Calculations with PBE+D3(BJ) in VASP 6.6.1 are used to identify which of 10 crystals that contain selenium reaches a mean nearest-neighbour distance of 2.433 Å, within 0.020 Å. The candidates are treated one at a time. The table below gives the known mean atomic mass of every candidate.

<table>
<tr><th>candidate</th><th>structure</th><th>mean atomic mass (u)</th></tr>
<tr><td>NaNbSe2O7</td><td>Cmcm</td><td>35.1</td></tr>
<tr><td>TiW3Se2S6</td><td>Imm2</td><td>79.1</td></tr>
<tr><td>Bi3SbTe5Se</td><td>Pm</td><td>146.6</td></tr>
<tr><td>ZrReSe4</td><td>P-6m2</td><td>98.9</td></tr>
<tr><td>InSbTe2Se</td><td>R3m</td><td>114.2</td></tr>
<tr><td>Hf2TiSe6</td><td>C2/m</td><td>97.6</td></tr>
<tr><td>Pt3Se2S4</td><td>P-3m1</td><td>96.8</td></tr>
<tr><td>Hf2Se3S</td><td>P3m1</td><td>104.3</td></tr>
<tr><td>GaTlSeS</td><td>P-3m1</td><td>96.3</td></tr>
<tr><td>Nb2W2Se7S</td><td>P3m1</td><td>94.9</td></tr>
</table>

The choice of candidates is guided by a trend seen in earlier results for crystals that contain selenium, in which a higher mean atomic mass is mostly accompanied by a larger mean nearest-neighbour distance.

The first candidate is GaTlSeS, whose mean nearest-neighbour distance comes out as 2.539 Å. With the value above the target, Nb2W2Se7S is chosen for its lower mean atomic mass of 94.9 u. Its result is 2.543 Å. The result for Nb2W2Se7S moved away from the target, against the rule of thumb, so the mean atomic mass is evidently not all that counts. The search continues. With the value above the target, TiW3Se2S6 is chosen for its lower mean atomic mass of 79.1 u. Its result is 2.425 Å. This is the crystal the search was meant to find, and it took three runs to reach it.